This page records a search for the share of O replaced by N at which the lattice parameter a of TiGeO4 (Cmmm) comes to 6.4267 Å, with a tolerance of 0.0020 Å. All runs use r2SCAN in VASP. The runs are restricted to 0, 6.25, 12.5 and 25 %. No other settings can be used.

The search begins with a run at 6.25 %, giving 6.4035 Å. This is below the target. With only one point, the direction is not yet clear, so we try 12.5 % next, which gives 6.4143 Å. A straight line through the last two runs reaches the target at about 19.7 %. The nearest available setting is 25 %, which gives 6.4265 Å. That is close enough to the target of 6.4267 Å, and the search stops after three runs.